## Finding the share of Si replaced by Sn that gives SiC (zinc blende) the wanted Poisson's ratio

Task: find the share of Si replaced by Sn at which the Poisson's ratio of SiC (zinc blende) reaches 0.221, within 0.003. We answer this with LDA calculations in GPAW. Pick the setting from this list: 0, 25, 50, 75 and 100 %. Other values cannot be run.

The first run is at 75 %. It gives 0.231. The value is too high. We do not yet know the direction. A second run at 25 % gives 0.202.

We draw a straight line through the last two results. It meets the target at about 58 %. We run at 50 %, the closest setting we have, and get 0.219. This lies within the tolerance. The search took three runs.